# Finding the share of Hf replaced by Ti that gives HfO2 (P4_2/nmc) its target birefringence

The question for HfO2 (P4_2/nmc) is at which share of Hf replaced by Ti its birefringence reaches -0.1173, within 0.0100. We answer it with PBE calculations in VASP 6.6.1. We can run the calculations at 0, 25, 50, 75 and 100 % and at no other settings.

The first run, at 25 %, gives -0.1485. This falls short of the target, but from one run the direction is unclear. A run at 50 % gives -0.2051. From the last two runs, a linear estimate lands at about 11 %. The closest setting we can use is 0 %. Result: -0.1193. Good enough: it is inside the tolerance band around -0.1173, so no further runs are needed.